The task is to find, among 12 crystals of space group R-3m, one whose elastic constant C11 equals 148.9 GPa to within 10.0 GPa. Candidates are calculated one after another with MACE-MPA-0, using MACE 0.3.16.

Each candidate's mean nearest-neighbour distance is known from earlier work of this kind and is shown in the following table.

```
candidate   mean nearest-neighbour distance (Å)
CaAg4As2                                  2.772
KLuTe2                                    3.175
NbAlC2                                    2.194
LaCdPO                                    2.475
Zr5SnN8                                   2.139
YAuO2                                     2.104
CdPbTe2                                   3.128
Nb2NiIrSi2                                2.487
Li2FeIrO4                                 2.105
NbCrN2                                    2.096
CaLaPO                                    2.503
NaLi7O4                                   1.874
```

In crystals of space group R-3m, as earlier calculations show, a larger mean nearest-neighbour distance mostly coincides with a lower elastic constant C11. The search takes this tendency as its guide.

Calculated first, CdPbTe2 has an elastic constant C11 of 62.2 GPa.

Since the value is too low, the next candidate should have a smaller mean nearest-neighbour distance. CaAg4As2, with 2.772 Å, gives 112.6 GPa.

Linear estimation gives a mean nearest-neighbour distance of about 2.516 Å for the target. Among the candidates left, CaLaPO lies nearest at 2.503 Å, and its result is 96.8 GPa.

With CaLaPO, the value moved in the wrong direction, a reminder that the mean nearest-neighbour distance is only a rough guide. The search proceeds. With the value below the target, NbAlC2 is chosen for its smaller mean nearest-neighbour distance of 2.194 Å. Its result is 400.8 GPa.

A linear estimate from the last two results gives a mean nearest-neighbour distance of about 2.450 Å. LaCdPO is nearest among those left. Its mean nearest-neighbour distance is 2.475 Å, and it gives 141.2 GPa.

This is the crystal the search was meant to find, and it took five runs to reach it.